**Screening crystals of four elements by formation energy**

Which of 13 crystals of four elements has a formation energy of -0.769 eV/atom, within 0.060 eV/atom? I calculate the formation energy with PBE+D3(BJ) in VASP, one candidate at a time. The table gives the known mean atomic mass of each candidate.

\begin{tabular}{lr}
\hline
candidate & mean atomic mass (u) \\
\hline
LaSbBr2N2 (Pmm2) & 74.75 \\
TaSbAs2F2 (P-6m2) & 81.76 \\
TaMo2SbO11 (R3m) & 44.71 \\
ZrHf3Se4S4 (P3m1) & 89.23 \\
ZrTi2SnS8 (C2/m) & 46.85 \\
Al2SbAsO8 (P222) & 31.55 \\
ReSnSe2S2 (P3m1) & 87.83 \\
ZnHgSn2O4 (P4/nmm) & 70.92 \\
Cu2WSe2S2 (P2) & 76.14 \\
ScVAs2I2 (Cm) & 83.26 \\
Bi2SeSCl2 (Pmc2\_1) & 99.98 \\
HfIn2CdO4 (P-3m1) & 73.07 \\
NbPt3Se4S4 (P3m1) & 93.52 \\
\hline
\end{tabular}

For crystals of four elements, a higher mean atomic mass has mostly gone with a higher formation energy in earlier results, and this guided my choice. For ZrTi2SnS8, the first candidate, I get -1.181 eV/atom. The last result falls short, so I turn to ZnHgSn2O4, whose mean atomic mass of 70.92 u is higher. This gives -0.946 eV/atom. The last two results, joined by a straight line, suggest a mean atomic mass of about 89.05 u. I take ZrHf3Se4S4 (89.23 u) as the nearest candidate left and get -1.512 eV/atom. The result for ZrHf3Se4S4 moved away from the target, against the rule of thumb, so the mean atomic mass is not all that counts. I continue the search. Since the value is below the target, I choose Bi2SeSCl2, whose mean atomic mass is higher at 99.98 u. Its result is -0.745 eV/atom. This crystal meets the target of -0.769 eV/atom, which ends the search.